## Finding the biaxial strain in the (110) plane that brings CsPbBr2Cl (P4/mmm) to a chosen band gap

To find where the band gap of CsPbBr2Cl (P4/mmm) comes to 2.38 eV, within 0.01 eV, we vary the biaxial strain in the (110) plane and calculate each setting with G0W0@PBE in ABINIT 10.8.3. A prior relaxation with LDA fixes the crystal structures used here. Each candidate setting must come from this list: -2, -1, 0, +1 and +2 %.

The search opens at −1 % with a result of 2.17 eV. The value falls short, but a single point gives no direction. A second run at +1 % yields 2.34 eV. That step helped but fell short, and the next run goes further, to +2 %, yielding 2.37 eV. This result lies close enough to the target of 2.38 eV, and the search ends after three runs.